Using PBEsol in VASP, I calculate the formation energy of 11 crystals that contain hafnium one at a time until one gives -0.85 eV/atom within 0.09 eV/atom.

Earlier calculations provide the volume per atom for each candidate, as follows.

| candidate | volume per atom (Å³) |
|---|---|
| HfTi3N4 (P-6m2) | 9.84 |
| HfNb2N3 (Immm) | 10.84 |
| Hf3PbSe8 (Cmmm) | 26.76 |
| Hf4SiGeSn2O16 (P-4m2) | 12.01 |
| HfSnPb2O6 (Amm2) | 13.86 |
| HfMo2 (cubic Laves) | 17.51 |
| Hf2N (rutile) | 15.01 |
| HfSnSe4 (Imma) | 25.71 |
| Ba2Hf2P3Br3 (P-6m2) | 26.32 |
| KYHf2O6 (Amm2) | 13.56 |
| HfTi2MoO8 (Cmm2) | 11.07 |

I chose candidates with this in mind: among crystals that contain hafnium, earlier results show that the formation energy is mostly higher where the volume per atom is larger.

The first candidate is KYHf2O6, with a formation energy of -3.33 eV/atom.

Since the value is below the target, I choose Hf3PbSe8, whose volume per atom is larger at 26.76 Å³. Its result is -0.87 eV/atom.

It matches the target of -0.85 eV/atom, so the search ends with this crystal.